### Minimum direct gap as a selection criterion for crystals of space group R3m

Calculations with PBE+D2 in Quantum ESPRESSO are carried out on 8 crystals of space group R3m, one at a time, to find one with a minimum direct gap of 0.429 eV, within 0.080 eV. The geometries were taken from an earlier relaxation carried out with PBEsol.

The mean atomic mass is already known for each candidate and is listed in the following table.

```
candidate  mean atomic mass (u)
ScZnInO4                  41.31
Al2SbP                    51.67
InAlN2                    42.45
AlBN2                     16.45
ZnS                       48.72
GaAlN2                    31.18
AlGaSbP                   62.36
MgZnSe2                   61.91
```

In earlier results for crystals of space group R3m, those with a higher mean atomic mass have mostly shown a smaller minimum direct gap. The search makes use of this relation when selecting candidates.

MgZnSe2 is taken as the first candidate. The calculated minimum direct gap is 1.679 eV. The target has been exceeded, which calls for a higher mean atomic mass. The next candidate is AlGaSbP, with 62.36 u, and the result is 0.418 eV. This crystal is therefore the one sought, and the search ends after two runs.